The aim is to find, among 13 films that contain strontium, one with a surface energy of 0.675 J/m² (tolerance 0.050 J/m²). Each candidate is calculated in turn with PBE in GPAW.

The mean nearest-neighbour distance of each candidate is known from earlier calculations and listed below.

| candidate | crystal structure | film | mean nearest-neighbour distance (Å) |
|---|---|---|---|
| SrCuP(11-20) | P6_3/mmc | 8.3 Å | 2.523 |
| SrCaGe(001) | Pnma | 4.6 Å | 2.996 |
| Sr2InSbN4(100) | C2/m | 5.8 Å | 2.292 |
| SrTe(110) | rock salt | 11.9 Å | 3.289 |
| SrGa2In2(010) | Imm2 | 4.9 Å | 2.867 |
| SrZnPdSi2(100) | I-4m2 | 4.3 Å | 2.535 |
| SrPd2As2(100) | P4/nmm | 9.0 Å | 2.655 |
| SrCa(110) | P4/mmm | 14.4 Å | 4.015 |
| SrS(110) | rock salt | 12.8 Å | 2.936 |
| SrB6(110) | Pm-3m | 8.9 Å | 1.875 |
| Sr2Ge(110) | Pnma | 8.8 Å | 3.123 |
| SrRh2Ge2(101) | I4/mmm | 11.8 Å | 2.586 |
| SrGe2(11-20) | CdI2 type | 12.5 Å | 2.786 |

Earlier results show that, for films that contain strontium, the surface energy is mostly lower when the mean nearest-neighbour distance is larger. This guides which candidate comes next.

We start with SrTe(110), which gives 0.578 J/m².

Below the target, hence Sr2Ge(110) next, whose mean nearest-neighbour distance of 3.123 Å is smaller. Result: 0.543 J/m².

Contrary to the rule of thumb, Sr2Ge(110) moved the result away from the target. The mean nearest-neighbour distance alone does not decide, and the search continues. Since the value is too low, we pick SrCaGe(001) with its smaller mean nearest-neighbour distance (2.996 Å) and obtain 0.456 J/m².

SrCaGe(001) took the value further from the target despite its mean nearest-neighbour distance, so the rule of thumb has limits here. We continue. Since the value is too low, we pick SrGe2(11-20) with its smaller mean nearest-neighbour distance (2.786 Å) and obtain 0.571 J/m².

A straight line through the last two results puts the target at a mean nearest-neighbour distance of about 2.596 Å. Closest among those left is SrRh2Ge2(101) (2.586 Å), which gives 1.212 J/m².

A linear estimate from the last two results points to a mean nearest-neighbour distance near 2.754 Å, so we take SrPd2As2(100) (2.655 Å), the nearest remaining, and get 0.695 J/m².

The target, 0.675 J/m², is met within tolerance, so the search ends with this crystal after six runs.